**Finding the pressure that gives NaAsTe2 (P4/mbm) a wanted density of states near the Fermi level**

Question: what pressure gives NaAsTe2 (P4/mbm) a density of states near the Fermi level of 0.70 states/eV per atom, within 0.01 states/eV per atom? Runs at several settings with SCAN in VASP 6.6.1 answer it. The crystal structures were relaxed beforehand with PBEsol, a different method from the one used for these values. Only the following settings can be run: 0, 1.5, 3 and 4.5 GPa.

We start at 3 GPa and obtain 0.54 states/eV per atom. Too low. One run alone does not tell which way to move, so a second run follows at 1.5 GPa, giving 0.60 states/eV per atom. Drawing a straight line through the last two points puts the target near -1.0 GPa. We run at 0 GPa, the closest setting, and get 0.70 states/eV per atom. The result falls within the tolerance. No further runs are needed.